I searched 8 crystals of space group R3 that contain oxygen for an elastic constant C12 of 107.71 GPa within 2.00 GPa. The elastic constant C12 of each candidate was computed individually with PET-OMat-S in UPET.

I list below the volume per atom of the candidates, as known from earlier calculations.

| candidate | volume per atom (Å³) |
|---|---|
| ScFeBi2O6 | 13.47 |
| ScGaBi2O6 | 13.30 |
| Hf2MnZnO6 | 12.19 |
| CoCuGe2O6 | 10.21 |
| NaFeSb2O6 | 13.96 |
| NaFeBi2O6 | 14.06 |
| NaFeAs2O6 | 12.88 |
| TiMn2SnO6 | 11.94 |

Earlier results show a tendency among crystals of space group R3 that contain oxygen: a larger volume per atom mostly goes with a lower elastic constant C12. This served as a guide for the choice.

I began with NaFeBi2O6, which gave 87.68 GPa. This is too low, so I turned to a crystal with a smaller volume per atom: ScFeBi2O6, whose volume per atom is 13.47 Å³. It gave 104.95 GPa. A straight line through the last two results put the target at a volume per atom of about 13.38 Å³. Of the remaining candidates, ScGaBi2O6 came nearest (13.30 Å³) and gave 107.90 GPa. This crystal is the one that was sought, and the search ended after three runs.